I want the biaxial strain in the (001) plane that brings the in-plane stress of YRe2SiC (Cmcm) to 6.2 GPa, within 0.7 GPa, and I find it through PET-OMat-S calculations in UPET. Runs are possible at -2, -1, +1 and +2 %, and at no settings outside this list.

I start at -2 %, which gives -7.6 GPa. So far the result has been too low. More stretching needs more tensile stress, which is why I chose +1 % for the next run. The result was 3.1 GPa.

From the last two runs, a linear estimate gives roughly +1.9 %. I use +2 %, as close as the settings allow, and get 5.7 GPa. That is within the tolerance, so the search stops here.